Finding the pressure at which TiWS4 (Imma) reached the change in volume per atom we wanted

What we set out to find was the pressure that brought the change in volume per atom of TiWS4 (Imma) to -15.5 % within 0.6 %, using PBEsol calculations in CP2K 2026.2. Only the settings 5, 10, 15 and 20 GPa are admissible for the calculations.

We opened with a run at 15 GPa. It returned -13.9 %. That was too high, and from one run we could not tell which way to move, so we ran a second one at 10 GPa. It gave -10.4 %. That step went the wrong way, so we crossed to the other side and ran at 20 GPa. It gave -16.7 %. We had bracketed -15.5 % between the neighbouring settings 15 GPa and 20 GPa, but both results missed it by more than the tolerance. 20 GPa was the closer, with -16.7 %. If we drew a straight line between the two, it met the target at around 17.9 GPa.